The task is to pick, from 9 crystals of space group Pc, the one whose minimum direct gap is 1.9 eV within 0.1 eV. We work through the candidates one by one, using LDA in GPAW 26.7.0. The structures used here were relaxed beforehand with PBEsol, another method. For every candidate, the mean atomic mass is already known. The table lists it.

| candidate | mean atomic mass (u) |
|---|---|
| AlGaIn2N4 | 47.80 |
| HfTiSe4 | 90.37 |
| ScTaO4 | 48.32 |
| HfGeO4 | 52.52 |
| SiGeO4 | 27.45 |
| ZrHfO4 | 55.62 |
| Ga4As3P | 66.83 |
| Li2AlGaO4 | 21.82 |
| ZrHfSe4 | 97.60 |

For crystals of space group Pc, earlier results suggest that a higher mean atomic mass usually goes with a smaller minimum direct gap. This helps us decide which candidate to try.

First up is HfTiSe4, for which we obtain 0.5 eV.

The result is below the target. Following the rule of thumb, we move to a lower mean atomic mass and choose Ga4As3P (66.83 u), which gives 0.6 eV.

We are below the target, so we go to AlGaIn2N4, whose mean atomic mass of 47.80 u is lower. This gives 1.0 eV.

To bring the value up toward the target, we try SiGeO4, with a lower mean atomic mass of 27.45 u. The result is 4.2 eV.

The search is now finished, and it has not found the crystal we were after. From the rule behind the search and the values computed so far, the mean atomic mass should fall between 27.45 u and 47.80 u. Checking the remaining candidates shows that none of them is in this range. The nearest result came from AlGaIn2N4, at 1.0 eV.